# Matching an ionisation energy specification within films with (100) faces

This memo reports a search among 11 films with (100) faces for one with an ionisation energy of 4.7 eV, to within 0.1 eV. Candidates are calculated one after another with LDA using VASP 6.6.1. Relaxation of the crystal structures had been carried out with PBEsol beforehand. From earlier calculations, the band gap of each candidate is:

```
candidate         crystal structure             film  band gap (eV)
GaIn2As3(100)                 I-4m2            6.3 Å            0.2
Sc2GeTe2Se2(100)               Imm2            8.4 Å            0.4
HfSnO4(100)                    Cmmm           13.6 Å            1.4
SiGeO4(100)                 P-42_1m            8.6 Å            2.9
PbClF(100)                   P4/nmm            4.1 Å            3.6
Al3As2P(100)                  I-4m2            4.0 Å            1.9
Pb5Te2Se3(100)                 C2/m           19.1 Å            0.6
IrWO4(100)                  P-42_1m            9.2 Å            0.2
Y2TeO2(100)                  I4/mmm            3.9 Å            1.2
Al2AsP(100)                  Pmn2_1            7.9 Å            1.2
Si5Ge(100)                     Imm2  5.8 Å, H-capped            1.4
```

As earlier results for films with (100) faces show, a larger band gap usually means a higher ionisation energy. Candidates are chosen with this in mind.

Al2AsP(100) was calculated first and gives 5.7 eV.

Next, Sc2GeTe2Se2(100), picked for its smaller band gap of 0.4 eV because the last value was too high. It returns 4.8 eV.

Target of 4.7 eV met. This crystal is the one the search was after.